The question was which of 11 crystals of space group C2 has a minimum optical phonon frequency of 82.6 cm⁻¹, within 4.0 cm⁻¹. We calculated the minimum optical phonon frequency for one candidate at a time with PET-MAD-S 1.6 in UPET 0.3.1. Earlier calculations had given the bulk modulus for every candidate, as shown in the following table.

```
candidate,bulk modulus (GPa)
Al4N3F3,129
TiVSi3Ge,144
Zn2Sn2AsP3,64
Cd2Ge2AsP3,68
Y4N3F3,103
Sc4ZnCdSe8,27
Cu3AuSn4,84
TiTaSi3Ge,147
Si5Sn7,54
Cd2Si2AsP3,74
ZrSi2Ge3N8,189
```

The choice followed earlier results for crystals of space group C2, in which a higher bulk modulus was mostly accompanied by a higher minimum optical phonon frequency.

1. The search began with TiVSi3Ge. Its minimum optical phonon frequency was 156.0 cm⁻¹.
2. Too high. The next candidate, Zn2Sn2AsP3, had a lower bulk modulus of 64 GPa and came out at 81.8 cm⁻¹.

So this was the crystal in question, found after two runs.